# Th2Cu (I4/mcm): thickness of a film with (101) faces needed for a given mean nearest-neighbour distance

Th2Cu (I4/mcm), mean nearest-neighbour distance. Want 2.78 Å, within 0.01 Å. Will scan thickness of a film with (101) faces. r2SCAN calculations in the unnamed plane-wave code. Settings are limited to 4.4, 6.7, 8.9 and 11.1 Å. Other values cannot be run.

Initial setting 6.7 Å. Got 2.88 Å. Too high. Probe at 4.4 Å to find the direction. It gives 2.79 Å. Close enough to 2.78 Å. Search done after two runs.